Progress on screening crystals that contain arsenic by minimum direct gap

The aim here is to find, among 8 crystals that contain arsenic, one with a minimum direct gap of 1.245 eV to within 0.060 eV. Each candidate gets its own LDA calculation in Elk 10.4.9, one after the other. The crystal structures were relaxed beforehand with PBE. The mean atomic mass is already known for every candidate and is listed below.

\begin{tabular}{lrr}
\hline
candidate & structure & mean atomic mass (u) \\
\hline
TaAsO4 & Cmmm & 53.3 \\
Al3Sb2As & I-4m2 & 66.6 \\
Al3As2P & P3m1 & 43.6 \\
BAs & zinc blende & 42.9 \\
Al2AsP & P3m1 & 40.0 \\
B2SbAs & P3m1 & 54.6 \\
Ga2InAsP2 & I-4m2 & 65.2 \\
Ga3AlAs4 & P-4m2 & 67.0 \\
\hline
\end{tabular}

In earlier results for crystals that contain arsenic, those with a higher mean atomic mass have tended to show a smaller minimum direct gap, and we use that to choose the next candidate.

The first candidate is Al2AsP, and it gives 1.734 eV. The value is too high, so we went for Al3As2P, which has a higher mean atomic mass of 43.6 u. It gives 1.841 eV. Contrary to the rule of thumb, Al3As2P took us further from the target. Clearly the mean atomic mass doesn't decide everything, and the search goes on. To bring the value down to the target, we chose a crystal with a higher mean atomic mass, namely TaAsO4 at 53.3 u. The result is 1.218 eV. That matches the target of 1.245 eV, so this crystal is our answer and the search is done.